## Pressure needed for HgI (I4/mmm) to reach a target band gap

For HgI (I4/mmm), the pressure was sought at which the band gap equalled 1.499 eV to within 0.040 eV. All runs used G0W0@PBE in VASP. Before these calculations, all structures were relaxed with r2SCAN+D3(BJ). The calculations could be set up at 0, 1, 2 and 3 GPa and at no other settings.

At 0 GPa, the initial run yielded 2.375 eV. The search started from an end setting, where the value was found to be too high. This left settings on one side only. 1 GPa followed and yielded 2.015 eV. A linear estimate from the last two results put the target at about 2.4 GPa. The run was made at 2 GPa, the closest setting, and gave 1.741 eV. By linear estimate from the two latest runs, the target lay near 2.9 GPa. The next run used 3 GPa and gave 1.524 eV. The tolerance was met, and the search ended here.